### Finding a target minimum direct gap among crystals of space group Cm that contain sulfur

Which of 8 crystals of space group Cm that contain sulfur has a minimum direct gap of 0.39 eV, within 0.05 eV? The minimum direct gap is calculated with LDA in GPAW 26.7.0, one candidate at a time.

Earlier calculations provide the mean nearest-neighbour distance for each candidate, as listed in the table.

```
candidate,mean nearest-neighbour distance (Å)
MgZn2S3,2.307
WMoTe2S2,2.477
WMoSe3S,2.443
Cd4Se3S,2.545
Zn4Se3S,2.350
W2Se3S,2.444
Zn3CdS4,2.314
Ge5Te4S,2.703
```

Among crystals of space group Cm that contain sulfur, earlier results link a larger mean nearest-neighbour distance to a smaller minimum direct gap in most cases. This guides the search.

The search begins with MgZn2S3, which gives a minimum direct gap of 2.36 eV.

Too high. The next candidate should have a larger mean nearest-neighbour distance. Ge5Te4S, at 2.703 Å, gives 0.41 eV.

This meets the target of 0.39 eV, so the search ends here.